The aim was to identify the biaxial strain in its plane at which CdF2 (single layer) has a band gap of 3.833 eV, within 0.005 eV. To this end, PBE calculations were carried out with GPAW. Runs can be performed only at the settings 0, +1, +2 and +3 %, and no intermediate values are accessible.

The first calculation, performed at +3 %, yielded 3.733 eV. The first run was performed at an end of the range of settings and fell short of the target. The remaining candidates therefore lay on one side only, and the calculation was repeated with +1 %, giving 3.817 eV.

The last step went in the right direction but not far enough, so 0 % was tried next. It gave 3.834 eV. The target of 3.833 eV is thus met within the tolerance, and the search was concluded after three runs. Exactly 3.833 eV would be reached at approximately +0.06 %, as estimated by interpolation between the runs.